**Which of the crystals of space group R3c has the wanted bulk modulus**

Which of 16 crystals of space group R3c has a bulk modulus of 177 GPa, within 7 GPa? The bulk modulus is calculated for one candidate at a time with PET-OMat-S in UPET. The following table gives the volume per atom of the candidates. The values come from earlier calculations.

```json
[
  {"candidate": "MnPtO3", "volume per atom (Å³)": 11.5},
  {"candidate": "CoSnO3", "volume per atom (Å³)": 11.7},
  {"candidate": "CrCoO3", "volume per atom (Å³)": 9.4},
  {"candidate": "GaInS3", "volume per atom (Å³)": 20.8},
  {"candidate": "LiNbO3", "volume per atom (Å³)": 11.1},
  {"candidate": "Cu3PS3", "volume per atom (Å³)": 17.7},
  {"candidate": "Ag3BiS3", "volume per atom (Å³)": 23.7},
  {"candidate": "LiTaO3", "volume per atom (Å³)": 10.8},
  {"candidate": "ZrMnO3", "volume per atom (Å³)": 12.5},
  {"candidate": "CoRuO3", "volume per atom (Å³)": 10.5},
  {"candidate": "RuBiO3", "volume per atom (Å³)": 12.4},
  {"candidate": "Au3PS3", "volume per atom (Å³)": 22.3},
  {"candidate": "TiAlO3", "volume per atom (Å³)": 9.8},
  {"candidate": "K3NbSe4", "volume per atom (Å³)": 34.0},
  {"candidate": "NaNbO3", "volume per atom (Å³)": 12.6},
  {"candidate": "ZnSiS3", "volume per atom (Å³)": 17.3}
]
```

Among crystals of space group R3c, a larger volume per atom has in earlier results mostly gone together with a lower bulk modulus. The search draws on this tendency.

1. For MnPtO3, the first candidate, the calculation yields 164 GPa.
2. Since the value is too low, the next candidate should have a smaller volume per atom. For TiAlO3 (9.8 Å³), the result is 192 GPa.
3. A straight line through the last two results puts the target at a volume per atom of about 10.7 Å³. Among the remaining candidates, LiTaO3 comes nearest with 10.8 Å³, and it gives 124 GPa.
4. The next candidate, CoRuO3, has a smaller volume per atom of 10.5 Å³, since the last result was too low. It gives 180 GPa.

This value is close enough to the target of 177 GPa. The search among the crystals ends here.